## The strain normal to the plane of MgAl3 (Cmmm) as a function of biaxial strain in the (001) plane, with a search for a target value

At which biaxial strain in the (001) plane does the strain normal to the plane of MgAl3 (Cmmm) reach -3.4 %, within 0.3 %? I answer this with r2SCAN calculations in VASP. The available settings are -3, -1.5, +1.5 and +3 %, and I have no runs between them.

My first run is at -1.5 % and yields 1.1 %.

The value so far is too high. Since a crystal that is stretched in a plane usually gets thinner across it, I moved to +3 %, which gave -3.2 %.

That is close enough to the target of -3.4 %, and the search ends here.